This search looks for the share of Cr replaced by Ti at which CrMoN2 (P-3m1) has a lattice parameter a of 2.85 Å, within 0.01 Å. Each run uses MACE-MPA-0 in MACE 0.3.16. Runs are available only at 0, 33.3, 66.7 and 100 %.

The first setting is 0 %. It gives 2.79 Å.

The starting setting was the most extreme one available. Its value fell short of the target. Settings on the far side do not exist, so the search moved the other way. With 33.3 %, the value is 2.82 Å.

From a straight line through the last two runs, the target lies at about 67 %. At 66.7 %, the nearest setting, the result is 2.85 Å.

No further runs are needed. The tolerance is met.